### Finding the strain along [010] under uniaxial stress that gives Ge3Cl8 (P2_1/c) a chosen volume per atom

The aim is to find the strain along [010] under uniaxial stress at which Ge3Cl8 (P2_1/c) has a volume per atom of 24.541 Å³, within 0.020 Å³. Each run is a rev-vdW-DF2 calculation in Quantum ESPRESSO. A run can be set up at -1.6, -0.8, 0, +0.8 and +1.6 %, but not at any other setting.

At 0 %, the first value is 24.303 Å³. So far the result is too low. It is known that stretching a crystal usually gives it more volume. This points to +1.6 % as the next setting, which gives 24.554 Å³. This is within the tolerance, and the search ends after two runs.